Determination of the strain along [010] under uniaxial stress that yields a target density in CoCuSiGe (Pmc2_1)

We determine the strain along [010] under uniaxial stress at which the density of CoCuSiGe (Pmc2_1) reaches 6.976 g/cm³ to within 0.005 g/cm³, using PET-OMat-S calculations performed with UPET 0.3.1. Calculations could be carried out only at -2.4, -1.2, 0, +1.2 and +2.4 %.

The search starts at 0 % and returns 6.923 g/cm³. The value obtained so far is too low. Since stretching a crystal usually lowers its density, the next run used -2.4 %, which gave 6.974 g/cm³. The value thus meets the target of 6.976 g/cm³ within the stated tolerance, and the search ends here after two runs.